# Tuning the volume per atom of TiFe2Sn (Heusler) by biaxial strain in the (001) plane

Problem: find the biaxial strain in the (001) plane for which the volume per atom of TiFe2Sn (Heusler) equals 13.078 Å³ within a tolerance of 0.010 Å³. Calculations use PET-OMAD-S in UPET. Consider only -1.5, -1, -0.5 and 0 %, since runs at any other setting are not possible here.

A first calculation at 0 % gives 13.230 Å³. The current result is too high. It is known that stretching a crystal usually gives it more volume. The search therefore moves to -1 %, which gives 13.073 Å³. The value is accepted. In total, two runs were made.